Locating the biaxial strain in the (0001) plane at which Si4Ge7Sn (P3m1) attains a target mean nearest-neighbour distance

For Si4Ge7Sn (P3m1), the biaxial strain in the (0001) plane required for a mean nearest-neighbour distance of 2.421 Å within 0.001 Å is located by successive LDA runs in CP2K. Calculations are available only at the following settings: 0, +1, +2 and +3 %.

An initial run at 0 % gives 2.401 Å. The result so far is too low. Given that stretching a crystal usually moves its atoms apart, +1 % is chosen next and yields 2.411 Å. A straight line through the last two runs reaches the target at about +2.0 %. The nearest available setting, +2 %, gives 2.421 Å. Result: +2 %, giving 2.421 Å (target 2.421 Å). Total: three runs.